# Tuning the mean nearest-neighbour distance of TlBiTeSe (R3m) by biaxial strain in the (0001) plane

Target: a mean nearest-neighbour distance of 3.040 Å for TlBiTeSe (R3m), with a tolerance of 0.001 Å. The setting to vary is the biaxial strain in the (0001) plane, and the calculations use PBEsol in VASP. We can only run the calculations at -3, -2, -1 and 0 %.

The first run, at −3 %, gives 3.032 Å.

The value so far is too low. Since stretching a crystal usually moves its atoms apart, we move to −2 %, which gives 3.040 Å.

The result matches the target within the tolerance, so we stop here.